We want the thickness of a film with (100) faces at which TiSi (Pnma) has a mean nearest-neighbour distance of 2.457 Å, to within 0.001 Å. The runs below use CHGNet 0.3.0 in the chgnet package. Keep in mind that the calculations are available at 6.5, 9.7, 12.9 and 16.1 Å and at no other settings.

At 12.9 Å, the result is 2.454 Å. That is too low, and a single run does not tell us which way to move. A second run at 9.7 Å gives 2.450 Å. Wrong direction. The next run is on the other side, at 16.1 Å, and yields 2.457 Å. That result is close enough to the target, and the search ends.